The aim is to find the biaxial strain in the (010) plane at which In4AsP3 (Cm) has a band gap of 1.034 eV, to within 0.007 eV. The runs use HSE06@PBE in GPAW. Relaxation of the structures was done separately, with PBEsol. Calculations can be done at -1, -0.5, 0, +0.5 and +1 % and at no other setting.

A first run at 0 % comes out at 1.020 eV. That is too low. One run alone does not tell which way to go, so the next is at -0.5 %. It gives 1.056 eV. This search comes up empty. The results for -0.5 % and 0 %, which are next to each other, bracket 1.034 eV, but neither is within the tolerance. 0 % gets closest, at 1.020 eV. A straight line between them crosses the target at roughly -0.19 %.